The search covered 13 crystals of space group P3m1, and the aim was a minimum direct gap of 1.86 eV, within 0.08 eV. The minimum direct gap was obtained for each candidate in turn with HSEsol in VASP. The calculations started from structures that had already been relaxed with PBEsol.

The values of the mean atomic mass, known in advance for each candidate, are collected below.

```
candidate	mean atomic mass (u)
AlBAs2	47
CaZn3SeS3	51
Al3InN4	31
Zn3BeSeS3	48
InBN2	38
CdHg2Te3	149
AlIn3N4	53
ScAl4BN6	21
MgZn3SeS3	49
Cd3Te2Se	112
Al3SbP2	44
Cd2TeSe	108
Mg2TeS	52
```

In choosing among the candidates, use was made of earlier results for crystals of space group P3m1: those with a higher mean atomic mass had mostly shown a smaller minimum direct gap.

The first candidate was Al3SbP2, whose minimum direct gap came out at 1.44 eV. This was too low, so a crystal with a lower mean atomic mass was taken next: Al3InN4, whose mean atomic mass was 31 u. It gave 2.56 eV. By a linear estimate through the last two results, the target lay at a mean atomic mass of about 39 u. Of those not yet calculated, InBN2, at 38 u, came closest. It gave 1.89 eV. This result met the target of 1.86 eV within the tolerance, so the crystal sought had been identified after three runs.